Which of these 9 crystals that contain gallium reaches a formation energy of −0.3381 eV/atom, within 0.0200 eV/atom? We find out by running HSE06 in VASP on one candidate after another.

Here is the mean nearest-neighbour distance for each candidate, taken from earlier calculations.

```
candidate      structure  mean nearest-neighbour distance (Å)
GaBN2                R3m                                1.646
Ga3As2P            I-4m2                                2.418
GaHgSbSe             R3m                                2.564
NaGa2AgSe4           I-4                                2.501
GaAgSe2            I-42d                                2.484
Ga3InAs4           Pm-3m                                2.716
Mg2GaAuS4          I-42m                                2.355
ScAlGa4In2As8         Pm                                2.489
Al3Ga2InAs6         P3m1                                2.473
```

Among crystals that contain gallium, a larger mean nearest-neighbour distance mostly goes with a higher formation energy, according to earlier results. That helps us pick the next candidate.

Starting with Ga3As2P, we get −0.4777 eV/atom. Too low, so we move to a larger mean nearest-neighbour distance and try GaHgSbSe (2.564 Å), which gives −0.3255 eV/atom. This is the crystal we were looking for, found after two runs.